## Biaxial strain in the (0001) plane needed for a given minimum direct gap in SnSe2 (CdI2 type)

Calculations with G0W0@LDA, run in ABINIT 10.8.3, were used to find the biaxial strain in the (0001) plane that brings the minimum direct gap of SnSe2 (CdI2 type) to 1.548 eV, allowing a deviation of 0.020 eV. The geometries are taken from an earlier relaxation carried out with PBE+D3(BJ). For this question the available runs cover -1.5, -1, -0.5 and 0 % only.

At 0 %, the starting point, the calculation yields 1.200 eV.

The opening run sat at the end of the available range and fell short of the target. Only one direction is left to try, so -0.5 % follows, with a result of 1.347 eV.

Taking a straight line through the previous two runs, the target falls at about -1.18 %, and the closest setting that can be used, -1 %, produces 1.492 eV.

The last step went the right way but not far enough, so the next run is at -1.5 %, further on, and gives 1.544 eV.

This result lies within the tolerance, and the search ends.